Let us find the share of La replaced by Y at which LaN (rock salt) reaches a lattice parameter a of 4.972 Å, to within 0.020 Å. We try settings one at a time, calculating each with VASP 6.6.1 at the PBEsol level. Keep in mind that results can be obtained for 0, 25, 50, 75 and 100 % only, so those are the settings we can check.

Our first try is at 50 %, and it comes out at 5.066 Å.

The value is above the target, but a single run does not show the direction. A second run at 75 % gives 4.965 Å.

That is close enough to the target of 4.972 Å, and we can stop.